# Which pressure gives Si5Ge6Pb (P3m1) the wanted volume per atom

The aim was to find the pressure at which the volume per atom of Si5Ge6Pb (P3m1) reached 22.965 Å³, within 0.020 Å³. Calculations with MACE-MPA-0 in MACE 0.3.16 were used. Runs were possible only at 0, 0.5, 1 and 1.5 GPa.

A first calculation at 0.5 GPa returned 23.107 Å³.
It is known that pressure lowers the volume per atom. Because the current value was too high, 1 GPa was chosen next. It gave 22.953 Å³.
That met the target of 22.965 Å³ within the tolerance, which closed the search.